Here's the question. At what pressure does the volume per atom of Ba2Bi2O5 (P2_1/c) reach 18.529 Å³, within 0.100 Å³? We answer it with SevenNet-l3i5 calculations in SevenNet. The choices are 0, 1.5, 3 and 4.5 GPa. Those are the only settings we can run.

At 1.5 GPa, the result is 19.204 Å³. That's our starting point.
So far the value is too high. We know that pressure lowers the volume per atom. So the next setting is 3 GPa. It gives 18.507 Å³.
That is close enough to 18.529 Å³. The search is done after two runs.
Between the runs, an interpolation puts exactly 18.529 Å³ near 2.95 GPa.